## Looking through crystals that contain molybdenum for a given mean nearest-neighbour distance

The question is which of 13 crystals that contain molybdenum reaches a mean nearest-neighbour distance of 2.4074 Å within 0.0100 Å. Each candidate gets its own r2SCAN+D3(BJ) calculation in VASP. The mean atomic mass is already known for every candidate and is listed below.

| candidate | structure | mean atomic mass (u) |
|---|---|---|
| Mo4Te5Se3 | Pm | 105 |
| W2Mo2Te5Se3 | Pm | 120 |
| WMo3Se7S | Cm | 88 |
| W3MoTe2Se2S4 | Pm | 99 |
| WMoTeSe3 | C2/m | 107 |
| Re2Mo2SeS7 | P3m1 | 72 |
| MoN | rock salt | 55 |
| ReMoS4 | Cm | 68 |
| TaMo3S8 | Imm2 | 60 |
| Mo4TeSe4S3 | P3m1 | 77 |
| Mo2SeS3 | C2/m | 61 |
| Mo3SnS8 | P-6m2 | 55 |
| HfMoS4 | Cm | 67 |

For crystals that contain molybdenum, earlier results suggest that the mean nearest-neighbour distance is mostly larger when the mean atomic mass is higher. I pick the next candidate with this in mind.

1. Starting with MoN, I obtain a mean nearest-neighbour distance of 2.1573 Å.
2. Too low, so I move to a higher mean atomic mass and pick Mo4Te5Se3 (105 u). The result is 2.6523 Å.
3. Drawing a straight line through the two most recent results, the target corresponds to a mean atomic mass of roughly 80 u. Of the candidates left, Mo4TeSe4S3 (77 u) is nearest, and its result is 2.4937 Å.
4. Going by a straight line through the last two results, the target lies near a mean atomic mass of 62 u. The closest remaining candidate is Mo2SeS3, at 61 u, which gives 2.4194 Å.
5. The last two results define a straight line that reaches the target at a mean atomic mass of about 58 u. Of the candidates not yet calculated, TaMo3S8 (60 u) is closest, and its result is 2.4114 Å.

The result is close enough to 2.4074 Å, which makes this the crystal I was after.